For Al2Cu2TeS3 (C2), we seek the biaxial strain in the (100) plane that yields a minimum direct gap of 1.14 eV to within 0.01 eV, by means of PBEsol calculations in the unnamed plane-wave code. Runs are available exclusively at 0, +0.75, +1.5 and +2.25 %, and no intermediate settings were examined.

A first run is performed at +2.25 % and gives 1.02 eV. The starting setting lay at the end of the available range and produced a value that was too low. Only settings on one side are thus admissible, and +0.75 %, tested next, gives 1.10 eV. A linear estimate from the two latest runs gives approximately 0.00 %. Running at the nearest available setting, 0 %, yields 1.14 eV. The result agrees with 1.14 eV to within the tolerance, so the search ends here, after three runs in total.